**A target maximum zone-centre phonon frequency without LO shift among crystals of space group R3m that contain oxygen**

The goal is to find, among 12 crystals of space group R3m that contain oxygen, one with a maximum zone-centre phonon frequency without LO shift of 868.57 cm⁻¹ to within 9.00 cm⁻¹. We compute the maximum zone-centre phonon frequency without LO shift candidate by candidate, using rigid-ion Morse in LAMMPS 22 Jul 2025.

We can write down the bulk modulus for each candidate, since earlier calculations already give it:

| candidate | bulk modulus (GPa) |
|---|---|
| MgCo4O5 | 119.1 |
| Mg4Zn3O7 | 177.2 |
| CaZnO2 | 141.4 |
| Mg2Zn5O7 | 142.0 |
| Al2O3 | 245.7 |
| Mg2Zn3O5 | 138.5 |
| MgZnO2 | 135.4 |
| Mg3Al2O6 | 172.1 |
| CaZnFe4O8 | 181.1 |
| Sc2ZnO4 | 167.4 |
| MgZn4O5 | 144.9 |
| MgCoO2 | 119.7 |

So for crystals of space group R3m that contain oxygen, earlier results say the bulk modulus and the maximum zone-centre phonon frequency without LO shift mostly rise together. A higher bulk modulus tends to mean a higher maximum zone-centre phonon frequency without LO shift, and we pick on that basis. First up is Mg2Zn3O5, at 710.34 cm⁻¹. The result lies below the target. The next candidate therefore has a higher bulk modulus, namely CaZnFe4O8 at 181.1 GPa, and gives 829.42 cm⁻¹. This undershoots. The search turns to Al2O3, whose bulk modulus is higher at 245.7 GPa. The result is 882.67 cm⁻¹. So this is where the search ends up after three runs. From the results so far and the rule we used to steer it, the crystal we want should have a bulk modulus between 181.1 GPa and 245.7 GPa, with 868.57 cm⁻¹ as the goal. None of the candidates we haven't tried yet falls inside that range. The closest result was for Al2O3, at 882.67 cm⁻¹.